The question is which biaxial strain in the (0001) plane brings the volume per atom of Ga4Br7 (R-3m) to 32.7 Å³ within 0.1 Å³. It is answered by runs with PET-MAD-S 1.6 in UPET. Runs are possible only at -0.75, 0, +0.75 and +1.5 %.

A first calculation at 0 % yields 32.2 Å³. So far the value is too low. It is known that stretching a crystal usually gives it more volume. This points to +0.75 % as the next setting. The result is 32.7 Å³. This matches the target of 32.7 Å³ within the tolerance. The search stops here.